To find the pressure at which Ta2NbN3 (P-62m) has a lattice parameter c of 2.885 Å (within 0.001 Å), I ran a series of PBEsol calculations with Quantum ESPRESSO. The choice is restricted to 0, 2, 4 and 8 GPa, since those are the only settings at which runs can be made.

The search begins at 0 GPa, which gives 2.890 Å. At this point the result is too high. We know that pressure usually shortens the lattice parameters, so the search moves to 4 GPa, and that run gives 2.880 Å. From a straight line through the last two runs, the target should be met at around 2.0 GPa. The closest setting is 2 GPa, and it gives 2.885 Å. That falls within the tolerance, so no further runs are needed.